## Finding the biaxial strain in the (001) plane that gives ZrHfO4 (P-4m2) a chosen volume per atom

Here we search for one setting. What biaxial strain in the (001) plane brings the volume per atom of ZrHfO4 (P-4m2) to 10.742 Å³? We accept any result within 0.040 Å³. The runs use Quantum ESPRESSO with AM05. Our choice is limited to -2, -1, 0, +1 and +2 %. Any other setting is outside what we can compute.

We start at 0 %. The result is 11.062 Å³. So far the value is too high. Since stretching a crystal usually gives it more volume, the search moves to −2 %. That run gives 10.723 Å³. That is within the tolerance, so the search ends.